**Finding the pressure that gives K4CdAs2 (R-3m) a target density**

We look for the pressure at which K4CdAs2 (R-3m) has a density of 3.16 g/cm³, within 0.03 g/cm³, using LAK calculations in VASP. Calculations are available only at the following settings: 0, 2, 4 and 6 GPa.

The first run, at 0 GPa, gives 2.55 g/cm³.

The value so far is too low. Since pressure raises the density, the next run moves to 2 GPa, which gives 2.81 g/cm³.

A straight line through the last two runs reaches the target at about 4.7 GPa. The nearest available setting is 4 GPa, which gives 3.01 g/cm³.

The linear estimate from the last two runs is about 5.5 GPa. We take 6 GPa, the nearest setting available, and obtain 3.18 g/cm³.

With this value inside the tolerance, no further runs are needed.